Search over biaxial strain in the (001) plane for a target minimum direct gap in B3Sb2As (Imm2)

This section describes a search for the biaxial strain in the (001) plane that brings the minimum direct gap of B3Sb2As (Imm2) to 1.209 eV, within a tolerance of 0.002 eV. All runs used PBEsol in VASP 6.6.1. The setting can take only the values -1.5, -0.75, 0, +0.75 and +1.5 %, and no other values were available for the calculations.

A first run at 0 % gives 1.177 eV. The result is too low, but with only one point the direction of change is unknown. A second run at -1.5 % gives 1.210 eV. With this, the target of 1.209 eV is met within the tolerance, and the search is finished after two runs. An interpolation between the runs places the exact target of 1.209 eV at about -1.455 %.